Among 11 crystals that contain oxygen, we look for one whose band gap equals 0.84 eV within 0.07 eV. The unnamed code calculates the band gap at the PBEsol level for one candidate at a time. For each candidate, the mean nearest-neighbour distance is known from earlier calculations and appears in the following table.

| candidate | structure | mean nearest-neighbour distance (Å) |
|---|---|---|
| SnO2 | P3_221 | 1.95 |
| CdBiO3 | R3 | 2.18 |
| Hf3TiO8 | Cmmm | 2.13 |
| ScAlGa2O6 | C2/m | 1.86 |
| Ga2O3 | C2/m | 1.87 |
| Ba2HfTiO6 | Fm-3m | 2.17 |
| CaTiO3 | I4/mcm | 2.03 |
| Ta2O5 | Pbam | 1.86 |
| Ca3InO | Pm-3m | 2.61 |
| CeSnO4 | P4/nmm | 2.26 |
| BaTiO3 | cubic perovskite | 2.15 |

Within crystals that contain oxygen, a larger mean nearest-neighbour distance mostly means a smaller band gap, as earlier results show. This trend steers the selection.

The search begins with Hf3TiO8. Its band gap comes out at 1.68 eV. Too high. The next choice is CeSnO4, with a larger mean nearest-neighbour distance of 2.26 Å, and it returns 0.81 eV. That value meets the target, which identifies this crystal and ends the search.